At which pressure does Hf3BC2 (I4/mmm) reach a density of 12.540 g/cm³, within 0.040 g/cm³? This is determined by calculations with PBE in VASP 6.6.1. No runs are provided outside the set 0, 4, 8, 12 and 16 GPa.

The search starts at 4 GPa, which gives 12.352 g/cm³. Value so far: too low. Physically, pressure raises the density. The search therefore moves to 8 GPa, with the result 12.563 g/cm³. This is within the tolerance, and the search ends. Interpolating between the calculated points gives about 7.56 GPa for exactly 12.540 g/cm³.